Which biaxial strain in the (001) plane puts the density of SiGe2SnO8 (P-1) where we want it

To find the biaxial strain in the (001) plane that brings the density of SiGe2SnO8 (P-1) to 5.980 g/cm³ (within 0.006 g/cm³), I ran a series of r2SCAN calculations with VASP. You can't pick an arbitrary value here. Runs are possible only at -0.5, 0, +0.5 and +1 %.

At 0 % the result is 6.062 g/cm³.

The value so far is too high. Since stretching a crystal usually lowers its density, the next setting to try is +0.5 %, and that gives 6.021 g/cm³.

Drawing a straight line through the last two points puts the target near +1.00 %. The closest setting I can use is +1 %, and it gives 5.982 g/cm³.

That is within the tolerance, so the search stops here.

The table below lists every run from above in the order it was carried out.

```
strain (%)  density (g/cm³)
0                     6.062
0.5                   6.021
1                     5.982
```